Using the thickness of a film with (10-10) faces to reach a given ionisation energy for GaSb (wurtzite)

At what thickness of a film with (10-10) faces does the ionisation energy of GaSb (wurtzite) reach 5.16 eV, to within 0.03 eV? We answer this with calculations using r2SCAN in VASP. Calculations can only be run at the following settings: 3.7, 7.5, 11.2 and 14.9 Å.

The first calculation is made at 7.5 Å and gives 4.75 eV.

The result is below the target. To find which way to go, we make a second run at 3.7 Å, which gives 5.15 eV.

As this falls within the tolerance, we stop the search, having made two runs in total.